### Worked example: which pressure yields the wanted Young's modulus for AlPt (P2_13)

Our target is a Young's modulus of 198.6 GPa for AlPt (P2_13), with a tolerance of 2.0 GPa. The quantity to vary is the pressure. Calculations are done with PET-OMAD-S in UPET. The allowed settings are 0, 2.5, 5 and 7.5 GPa, and no others.

We begin at 0 GPa. The result is 188.9 GPa. A first result below the target at the outermost setting leaves only one direction open. The search therefore turns to 5 GPa and finds 209.9 GPa. From the last two points, a straight line predicts the target at roughly 2.3 GPa. We choose 2.5 GPa, which is closest. The result is 199.4 GPa. That is close enough to 198.6 GPa. No further run is needed.